Calculations with PBEsol in VASP determine at which pressure the lattice parameter c of Cd4HgSe4S (R3m) comes to 50.7794 Å within 0.0800 Å. The available settings are limited to 0, 2, 4 and 6 GPa.

At 0 GPa, the first calculation yields 52.3635 Å. We know that pressure usually shortens the lattice parameters. As the present value is too high, the search continues with 4 GPa and obtains 51.2587 Å.

From a straight line through the two most recent runs, the target lies at roughly 5.7 GPa. At 6 GPa, the closest available setting, we find 50.8067 Å. This satisfies the tolerance, and the search concludes.